### Strain along [100] under uniaxial stress needed for a chosen transverse strain in Ta2W3 (Fmmm)

The transverse strain of Ta2W3 (Fmmm) should come to -0.68 %, within 0.06 %. I search over the strain along [100] under uniaxial stress, with EAM in LAMMPS 22 Jul 2025. The available settings are -2, -1, +1 and +2 %, and nothing in between.

Starting point -2 %. Result: 0.64 %. Current result: too high. Because a crystal that is stretched in one direction usually shrinks across it, the next setting is +1 %. It gives -0.32 %. From a straight line through the last two runs: about +2.1 %. Next run at +2 %, the closest I can use. Result: -0.64 %. That is within the tolerance, so I stop here.